At what pressure does the density of AlNi (CsCl type) come to 6.15 g/cm³ (within 0.01 g/cm³)? To find out, we ran r2SCAN+rVV10 calculations in VASP 6.6.1. The available settings are 0, 1.5, 3 and 4.5 GPa, and no others can be run.

Our first run is at 4.5 GPa, with a result of 6.25 g/cm³. So far the result is too high. The physics helps here: pressure raises the density. Following that, we go to 1.5 GPa, which gives 6.16 g/cm³. This is close enough to the target of 6.15 g/cm³, which ends the search after two runs.